In this example, runs with PBEsol in the unnamed code are made at different settings of biaxial strain in the (0001) plane until the birefringence of AlAgS2 (P3m1) lies within 0.0070 of 0.1381. The setting can take only the values -3, -1.5, 0, +1.5 and +3 %, and each run uses one of these.

The first run, at 0 %, gives 0.1880. The value is too high. To learn which way it moves, a second run is made at −3 %, and the result is 0.2539.

The result moved in the wrong direction. A run at +1.5 %, on the other side, gives 0.1540. The change was in the right direction but too small. Going on to +3 % gives 0.1196. The search ends without a match. Between the neighbouring settings +1.5 % and +3 % the result passes the target of 0.1381, yet both results lie outside the tolerance. +1.5 % comes closest, at 0.1540. Linear interpolation puts the target at about +2.2 %.